# Minimum direct gap across sheets that contain molybdenum: progress toward a match

The question for this part of the work was which of 10 sheets that contain molybdenum reaches a minimum direct gap of 1.44 eV, within 0.03 eV. We answered it with rev-vdW-DF2 calculations in Quantum ESPRESSO 7.5, one candidate after another. As a starting point, the mean nearest-neighbour distance of each candidate, obtained in earlier calculations, is given in the table below.

| candidate | form | mean nearest-neighbour distance (Å) |
|---|---|---|
| WMoO6 | single layer | 1.79 |
| Mo2Se3S | 2 layers | 2.47 |
| MoS2 | 2 layers | 2.41 |
| WMoSe2S2 | 2 layers | 2.45 |
| WMoS4 | 2 layers | 2.41 |
| Mo4Se5S3 | 2 layers | 2.46 |
| MoTeSe | turned 180°, Te over Mo | 2.61 |
| Mo2Te3Se | single layer | 2.64 |
| Mo3TeSe5 | single layer | 2.55 |
| MoSeS | parallel, S over a hollow | 2.45 |

Among sheets that contain molybdenum, a larger mean nearest-neighbour distance has generally gone together with a smaller minimum direct gap in earlier results, so the search was steered accordingly.

The first candidate was Mo2Te3Se, whose minimum direct gap came out as 1.14 eV. This is too low, so we turned next to a crystal with a smaller mean nearest-neighbour distance, namely Mo2Se3S, whose mean nearest-neighbour distance is 2.47 Å. It gave 1.24 eV. That was lower than wanted, so the search continued with MoS2, which has a smaller mean nearest-neighbour distance at 2.41 Å. Its result was 1.71 eV. That was higher than wanted, so the search continued with Mo4Se5S3, which has a larger mean nearest-neighbour distance at 2.46 Å. Its result was 1.45 eV. That matches the target of 1.44 eV, and the search was complete.